This section searches for the biaxial strain in the (001) plane at which LiAlO2 (P4_12_12) has a minimum direct gap of 4.678 eV, within 0.010 eV. The runs use PBEsol in VASP. The data set covers -1.6, -0.8, 0, +0.8 and +1.6 % and no intermediate settings.

The first run, at −1.6 %, gives 4.724 eV. A first run at the edge of the range gave a value that was too high. Because settings remain on one side only, 0 % is tried next. It gives 4.628 eV. A linear estimate from the previous two runs gives about −0.83 %. Next comes −0.8 %, the nearest available setting, with 4.678 eV. The run at −0.8 % meets the target with 4.678 eV. In total, three runs were needed.